Search among crystals that contain germanium for a crystal with a specified minimum direct gap

From 10 crystals that contain germanium, a crystal with a minimum direct gap of 4.39 eV, within 0.10 eV, was sought. Each candidate was calculated individually with r2SCAN in VASP 6.6.1.

For each candidate, the mean nearest-neighbour distance was already available from earlier calculations and is listed here.

| candidate | mean nearest-neighbour distance (Å) |
|---|---|
| SiGeN2O (P2_1) | 1.6922 |
| ZrTiGe2O6 (I4mm) | 1.9506 |
| MgGeSnS3 (P3m1) | 2.7034 |
| ZrGeO4 (P-42_1m) | 1.9324 |
| SiGe2C3 (P3m1) | 1.8157 |
| HfGeSn2As4 (Cm) | 2.5073 |
| SiGe11 (P3m1) | 2.4412 |
| Ti2SiGeO8 (Imm2) | 1.8380 |
| Ge8Te3Se2S3 (C2/m) | 2.6352 |
| Si2GeSnO8 (C2/m) | 1.8192 |

Earlier results for crystals that contain germanium had shown a tendency for those with a larger mean nearest-neighbour distance to have a smaller minimum direct gap, and the search made use of this.

1. Starting with SiGe11, we obtained 0.45 eV.
2. The next candidate, SiGeN2O, was chosen for its smaller mean nearest-neighbour distance of 1.6922 Å, because the previous value was too low. It gave 4.45 eV.

This matched the target of 4.39 eV within the tolerance, so this crystal was the one being looked for.